### Band gap of KLaZr2O6 (I-42m) as a function of biaxial strain in the (001) plane: locating a target value

The aim is to find the biaxial strain in the (001) plane at which the band gap of KLaZr2O6 (I-42m) reaches 4.20 eV, to within 0.02 eV. This is answered with r2SCAN+rVV10 calculations in VASP. Prior to these calculations, all structures had been relaxed using r2SCAN. Calculations can be run only at the following settings: -2.4, -1.2, 0, +1.2 and +2.4 %.

At +2.4 %, the starting point, the result is 3.94 eV. The first run was made at one end of the range of settings, and its value came out too low. Only settings on one side of it therefore remain, so +1.2 % was run next, giving 4.07 eV. On a linear estimate from the two most recent runs, the target lies near 0.0 %. A run at 0 %, the nearest available setting, gives 4.21 eV. That lies within tolerance of the target of 4.20 eV, and the search stops after three runs.